The question was which biaxial strain in the (0001) plane gave LaNi5 (P6/mmm) a volume per atom of 13.13 Å³, within 0.02 Å³. It was answered with calculations using LDA in CP2K. Calculations could be carried out only at -1, -0.5, 0, +0.5 and +1 %.

The first run, at +0.5 %, gave 13.37 Å³. The current value was too high, and stretching a crystal usually gives it more volume. Accordingly, 0 % was chosen as the next setting. Its run gave 13.29 Å³. From the last two runs, a linear estimate placed the target near -1.00 %. The nearest available setting, -1 %, gave 13.13 Å³. The tolerance was met at this point, and the search ended.

The runs are tabulated below in the order in which they were performed.

| strain (%) | volume per atom (Å³) |
|---|---|
| 0.5 | 13.37 |
| 0 | 13.29 |
| -1 | 13.13 |